## Adjusting thickness of a film with (11-20) faces to obtain a given mean nearest-neighbour distance for LiCuBrCl (P3m1)

Using the unnamed code with PBEsol, I determine at which thickness of a film with (11-20) faces the mean nearest-neighbour distance of LiCuBrCl (P3m1) is 2.3078 Å, to within 0.0020 Å. I can run the calculations only at the following settings: 3.9, 7.8, 11.6 and 15.5 Å.

At 7.8 Å, the first calculation yields 2.2959 Å. Too low so far. Since a single point does not tell me the direction, I run at 11.6 Å as well and obtain 2.3071 Å. That meets the target of 2.3078 Å within the tolerance, and the search ends after two runs.